The mean nearest-neighbour distance of TaCo3Ru3W (P4mm) is to be brought to 2.5650 Å, within 0.0009 Å, by adjusting the biaxial strain in the (001) plane. All runs use revTPSS in VASP. The admissible settings are limited to -1.5, -0.75, 0, +0.75 and +1.5 %.

The first run, at 0 %, gives 2.5751 Å. At this stage the result is too high. It is known that stretching a crystal usually moves its atoms apart. The search therefore moves to -0.75 %, where the value is 2.5697 Å. A linear estimate from the last two results places the target near -1.40 %. At -1.5 %, the closest setting available, the value is 2.5644 Å. The value is sufficiently close to the target of 2.5650 Å, and the search is complete after three runs.